Finding the pressure that gives AlB3P2N2 (R3m) a target lattice parameter c

At which pressure does the lattice parameter c of AlB3P2N2 (R3m) reach 30.04 Å, within 0.02 Å? This is answered here by calculations with GFN1-xTB in tblite. For reference, the available settings are 0, 3, 6 and 9 GPa, and no others.

The first run, at 0 GPa, gives 30.19 Å. So far the result is too high, and pressure usually shortens the lattice parameters. The search therefore continues with 6 GPa, and the value becomes 29.89 Å. A linear estimate from the last two runs puts the target near 3.0 GPa. The closest setting that can be used is 3 GPa, and it gives 30.03 Å. This falls within the tolerance, so the search is complete.